Target: a band gap of 1.02 eV, within 0.10 eV. Candidates: 13 crystals that contain indium. Each is calculated in turn with HSE06 in VASP. The structures used here are r2SCAN relaxations.

Each candidate's mean atomic mass, known beforehand, is given below.

| candidate | structure | mean atomic mass (u) |
|---|---|---|
| Sc3Al3GaIn4BN12 | P3 | 38 |
| YScIn2N4 | Cm | 52 |
| ZnIn4CdO8 | F-43m | 55 |
| Sc3InN4 | C2/c | 38 |
| AlIn2Sb2N | I-4m2 | 86 |
| AlGaInP3 | P6_3mc | 51 |
| ScAlGaIn3N6 | Cm | 48 |
| InAlN2 | Pmc2_1 | 42 |
| InTlTe2 | I4/mcm | 144 |
| In5SbP2N2 | R3m | 79 |
| In2CdSnAsP3 | Cm | 79 |
| AlIn4Sb5 | Imm2 | 110 |
| Al2GaIn5Sb2P6 | Fmm2 | 70 |

For crystals that contain indium, earlier results link a higher mean atomic mass to a smaller band gap in most cases, which helps pick the next candidate. ZnIn4CdO8 comes first. Its band gap is 2.66 eV. That is too high, so the next candidate has a higher mean atomic mass: AlIn4Sb5, at 110 u. It gives 0.66 eV. Too low. Next comes AlIn2Sb2N, with a lower mean atomic mass of 86 u. Result: 0.00 eV. AlIn2Sb2N goes against the rule of thumb: its result lies further from the target. The mean atomic mass alone does not decide. The search goes on. Since the value is too low, Al2GaIn5Sb2P6 is tried next for its lower mean atomic mass of 70 u. It gives 1.06 eV. A match. Search finished after four runs.